Exercise: at which shear strain between [0001] and [1-100] does the mean nearest-neighbour distance of IrRu (R-3m) reach 2.7069 Å, within 0.0010 Å? We answer this with CHGNet 0.3.0 calculations in the chgnet package. Consider only 0, +1.2, +2.4 and +3.6 %, since runs at any other setting are not possible here.

At 0 %, the calculation yields 2.7188 Å. The first value is too high, and it was obtained at an end of the range. Only one direction is left. Setting +1.2 % gives 2.7144 Å.

A straight line through the last two runs reaches the target at about +3.2 %. The nearest available setting is +3.6 %, which gives 2.6992 Å. A linear estimate based on the last two runs gives about +2.4 %. At +2.4 %, the nearest available setting, the result is 2.7067 Å. Since this agrees with the target 2.7069 Å within the tolerance, the search stops here.